### Searching crystals that contain tantalum for a wanted density of states near the Fermi level

Question: which of the 15 crystals that contain tantalum reaches a density of states near the Fermi level of 1.06 states/eV per atom, within 0.02 states/eV per atom? It is answered by calculating one candidate at a time with PBEsol in the unnamed code. Already available for every candidate is its mean atomic mass:

| candidate | structure | mean atomic mass (u) |
|---|---|---|
| ZrTaC2 | R-3m | 74.0 |
| Ta2NbCN2 | Pm | 82.5 |
| TiTa3N2 | P3m1 | 103.1 |
| Ta3Pd | Pm-3n | 162.3 |
| TaRh3 | Cu3Au type | 122.4 |
| Ta2NbSiC4 | P3m1 | 66.4 |
| BaTaS3 | P6_3/mmc | 82.9 |
| TaPd2 | I4/mmm | 131.3 |
| Hf2TaNbC4 | Pmmm | 84.9 |
| Ta2MoN3 | P-6 | 83.3 |
| TaInS2 | P-6m2 | 90.0 |
| TaP | NiAs type | 106.0 |
| TiTaSi2C4 | P3m1 | 41.6 |
| TaCu2 | P6/mmm | 102.7 |
| Ta2AlCu | P4/mmm | 113.1 |

Since earlier results for crystals that contain tantalum mostly pair a higher mean atomic mass with a higher density of states near the Fermi level, this trend directs the search. The first candidate is TaCu2, with a density of states near the Fermi level of 0.34 states/eV per atom. Since the value is too low, the search moves to a higher mean atomic mass. The choice is Ta3Pd (162.3 u), which gives 1.07 states/eV per atom. This is the crystal that was looked for, so the search ends here.